### Co2NiRu2Si10 (Cm): finding the biaxial strain in the (001) plane that gives a wanted volume per atom

The aim here is to find the biaxial strain in the (001) plane at which Co2NiRu2Si10 (Cm) has a volume per atom of 13.900 Å³, to within 0.010 Å³. The runs were done with MACE-MPA-0 in MACE 0.3.16. Calculations are available only at the following settings: 0, +1, +2 and +3 %.

A first calculation at 0 % yields 13.799 Å³.

The value so far is too low. Since stretching a crystal usually gives it more volume, the next setting to try is +2 %, which gives 14.007 Å³.

A straight-line estimate through the last two runs lands at about +1.0 %. Since +1 % is the nearest available setting, that was run next, giving 13.907 Å³.

That meets the target within the tolerance, which ends the search after three runs.

The runs described in this entry are summarised below, in the order in which they were run.

| strain (%) | volume per atom (Å³) |
|---|---|
| 0 | 13.799 |
| 2 | 14.007 |
| 1 | 13.907 |